The aim is a Fermi velocity of 8.05 ×10⁵ m/s for Os (hcp), within 0.01 ×10⁵ m/s. The pressure required is searched for with PBE in Elk. All calculations were performed on structures relaxed with PBEsol. Calculations are available for 0, 2.5, 5 and 7.5 GPa only.

At 7.5 GPa, the first run yields 8.16 ×10⁵ m/s. A value that is too high was obtained in the first run, which used the extreme setting. Only one side is therefore left, and 2.5 GPa is run next, giving 8.05 ×10⁵ m/s. This result lies within the tolerance, so no further runs are made.